# A target surface energy among films with (0001) faces that contain gold

Here the question is which of 8 films with (0001) faces that contain gold has a surface energy of 1.20 J/m², within 0.02 J/m². To answer it, I calculate the surface energy with EAM in LAMMPS, one crystal at a time. The following table lists the mean nearest-neighbour distance for every candidate, as known from earlier calculations.

| candidate | crystal structure | film | mean nearest-neighbour distance (Å) |
|---|---|---|---|
| AgAu2(0001) | CdI2 type | 21.1 Å | 2.844 |
| Au(0001) | hcp | 4.8 Å | 2.724 |
| CuAu2(0001) | P-3m1 | 19.9 Å | 2.638 |
| Ag3Au(0001) | P6_3/mmc | 9.4 Å | 2.822 |
| Cu9Au2Pt(0001) | P-3m1 | 12.8 Å | 2.582 |
| Ag3Au2(0001) | R-3m | 11.8 Å | 2.851 |
| Ag2Au7(0001) | P-31m | 14.2 Å | 2.818 |
| Ag2Au(0001) | CdI2 type | 21.7 Å | 2.859 |

I choose the next candidate using a trend from earlier results: in films with (0001) faces that contain gold, a larger mean nearest-neighbour distance mostly comes with a lower surface energy. My first calculation is for Ag3Au(0001), and it gives 0.94 J/m². That is too low, so I turn to a crystal with a smaller mean nearest-neighbour distance: Au(0001), whose mean nearest-neighbour distance is 2.724 Å. It gives 1.19 J/m². That matches the target of 1.20 J/m², and I stop after two runs.